Among 14 crystals of space group P4/mmm, the workflow seeks one with a formation energy within 0.10 eV/atom of −0.54 eV/atom, calculating the formation energy with LDA in Quantum ESPRESSO 7.5 for one candidate at a time. Each candidate's mean nearest-neighbour distance, as obtained in earlier calculations, is given here.

```
candidate  mean nearest-neighbour distance (Å)
Y6SiPbC2                                2.5693
NbMo3                                   2.7196
Nb3AlCu2                                2.7088
SrCaTi2O6                               2.0737
MgCd                                    2.9673
AlCu2Mo3                                2.6109
CaMg2PN                                 2.2863
AlCuAg2                                 2.7062
Ca2TaBiO6                               2.1896
Sr2NbMoO6                               2.1261
SrCaSn2O6                               2.1659
CaMgCl4                                 2.7345
BaHf2PbO6                               2.2062
CoNiSi4                                 2.2837
```

For crystals of space group P4/mmm, the formation energy is mostly higher where the mean nearest-neighbour distance is larger, according to earlier results. The next candidate is chosen on this basis.

First, AlCu2Mo3 is calculated. Its formation energy is 0.11 eV/atom. Next, with a smaller mean nearest-neighbour distance: Y6SiPbC2 (2.5693 Å), giving −0.61 eV/atom. This is the crystal being looked for. The search ends after two runs.